I looked for the biaxial strain in the plane normal to [001] that gives TiB2 (P6/mmm) a pressure of −10.7 GPa, allowing 0.4 GPa either way. The calculations use PBEsol in the unnamed code. The available runs cover -4.37, -4.21, -0.51, +0.22, +2.11, +2.59, +2.84 and +4.37 % and nothing in between.

At −4.21 % the result is 23.0 GPa. With the value too high, I used what is known from physics: stretching a crystal lowers the pressure in it. That pointed me to +2.59 %, and the run gave −10.9 GPa. This lies close enough to the target of −10.7 GPa, and I stopped after two runs. By interpolation between runs, the value would be exactly −10.7 GPa at about +2.550 %.